To find which of 13 crystals of space group Pm came to a refractive index of 2.230, within 0.020, candidates were calculated singly in the unnamed code with PBE.

Values of band gap from earlier calculations were available for all candidates and are given below.

| candidate | band gap (eV) |
|---|---|
| Ga3AlN4 | 2.212 |
| HfSi4GeN8 | 2.685 |
| Si3Ge2SnN8 | 2.368 |
| ZrAsPS6 | 1.178 |
| KNaH2S2 | 2.867 |
| Hf5GeN8 | 1.262 |
| Si5GeN8 | 3.901 |
| Si4GePbN8 | 1.429 |
| Si3Ge3N8 | 3.045 |
| Si2GeN4 | 3.483 |
| ZrSi2N4 | 2.137 |
| Zr2AsP3S12 | 1.276 |
| GeSnPb2Cl8 | 2.886 |

For crystals of space group Pm, earlier results indicated that the refractive index was mostly lower where the band gap was larger. This rule guided the search.

ZrSi2N4 was calculated first. Its refractive index was 2.400. The result was too high, so a crystal with a larger band gap was taken next: HfSi4GeN8, whose band gap is 2.685 eV. It gave 2.226. This was the crystal sought, and the search ended after two runs.